Among 13 crystals of space group P6/mmm, I searched for one whose density equals 4.675 g/cm³ to within 0.200 g/cm³, using LDA calculations in CP2K 2026.2, one candidate at a time.

The mean atomic mass of each candidate is already known and is listed in the following table.

| candidate | mean atomic mass (u) |
|---|---|
| LaZn5 | 78 |
| InTlSb4 | 134 |
| KIn9Co2 | 99 |
| Ti | 48 |
| KGa9Co2 | 65 |
| CaGe2 | 62 |
| KAl9Co2 | 33 |
| ScP2 | 36 |
| LaNi5 | 72 |
| FeSn | 87 |
| Ge2Sn | 88 |
| Cd | 112 |
| InP2N3 | 36 |

Among crystals of space group P6/mmm, a higher mean atomic mass has mostly gone with a higher density in earlier results, and I chose candidates accordingly. The density of Ge2Sn, the first candidate, is 7.049 g/cm³. Since the result exceeds the target, the next candidate has a lower mean atomic mass. I took Ti (48 u) and obtained 4.988 g/cm³. The value is above the target. Moving to a lower mean atomic mass, I calculated InP2N3, whose mean atomic mass is 36 u, and found 4.789 g/cm³. The search therefore ends here, with this crystal as the one sought.